# Finding the share of Zr replaced by Ti that gives ZrH2 (I4/mmm) the wanted mean nearest-neighbour distance

The aim here is to find the share of Zr replaced by Ti at which ZrH2 (I4/mmm) has a mean nearest-neighbour distance of 1.94 Å, to within 0.01 Å, using PBEsol in VASP. The choice is restricted to the settings 0, 25, 50, 75 and 100 %, since runs are possible at these values only.

The search begins at 100 %, with a result of 1.90 Å. With the first run already at an end of the range and its value too low, there was just one direction left to go. Moving that way to 75 % gave 1.92 Å.

A linear estimate from the last two results puts the target near 50 %. We therefore run at 50 %, the closest available setting, and obtain 1.94 Å. This is close enough to the target of 1.94 Å, within the tolerance, and the search ends after three runs.